The pressure is to be found at which ZnHgTeS (R3m) has a volume per atom of 25.453 Å³, within 0.100 Å³. Calculations are done with Stillinger-Weber in LAMMPS. Calculations are possible at 0, 2, 4, 6 and 8 GPa and at no other setting.

First, 0 GPa is tried, giving 26.603 Å³. So far the result is too high. It is known that pressure lowers the volume per atom. The next setting was therefore 2 GPa, which gave 25.854 Å³. The last two runs, joined by a straight line, point to about 3.1 GPa. At 4 GPa, the nearest available, 25.219 Å³ is obtained. No setting meets the target. The results for the neighbouring settings 2 GPa and 4 GPa bracket 25.453 Å³, yet both fall outside the tolerance. 4 GPa comes closest, at 25.219 Å³. A straight line between the two results reaches the target near 3.3 GPa.